I want to know at what pressure the lattice parameter c of Al2BAsN4 (Cm) comes to 4.875 Å, within 0.002 Å, and I determine this from PBEsol calculations run in VASP 6.6.1. I can run the calculation at 0, 2, 4 and 6 GPa and at no other setting.

The first run, at 6 GPa, gives 4.851 Å.

It is known that pressure usually shortens the lattice parameters. The value I have is too low, so I stepped to 2 GPa on the appropriate side and obtained 4.875 Å. That is within tolerance, so I stopped there.